To find the share of P replaced by As that gives Al3GaB2P6 (Cm) a lattice parameter c of 9.08 Å (within 0.02 Å), I ran VASP 6.6.1 with PBE at several settings. The calculations can only be done at 0, 16.7, 66.7, 83.3 and 100 %, so those are the values to pick from.

First I tried 66.7 %. The result was 8.98 Å. That was below the target, and one run can't show the direction. A second run at 0 % gave 8.77 Å. A straight line through the two latest results hits the target near 98 %. The nearest setting is 100 %, and there the result was 9.17 Å. From the last two runs, a linear estimate gives roughly 78 %. So I ran 83.3 %, the nearest setting. That gave 9.09 Å. So 83.3 % does it, with 9.09 Å. In total I needed four runs.